**Picking a crystal from crystals of two elements to match a set density**

I search 9 crystals of two elements for a density of 6.1 g/cm³, allowing 0.4 g/cm³. One candidate at a time, I compute the density with PBEsol in the unnamed plane-wave code. I use the known mean atomic mass of the candidates, given in the following table.

| candidate | mean atomic mass (u) |
|---|---|
| TlSe (I4/mcm) | 141.7 |
| CaB6 (Pm-3m) | 15.0 |
| Ta3Si (Fm-3m) | 142.7 |
| Si5Ge (P3m1) | 35.5 |
| IrS (rock salt) | 112.1 |
| YbSi2 (fluorite) | 76.4 |
| ZrB (rock salt) | 51.0 |
| TiBe12 (I4/mmm) | 12.0 |
| GaSb (rock salt) | 95.7 |

In earlier results for crystals of two elements, the density is mostly higher when the mean atomic mass is higher. This tells me which candidate to try.

I begin with CaB6 and get a density of 2.5 g/cm³. The value is too low, so the next candidate is ZrB, with a higher mean atomic mass of 51.0 u. It yields 5.9 g/cm³. This is the crystal I was looking for, found after two runs.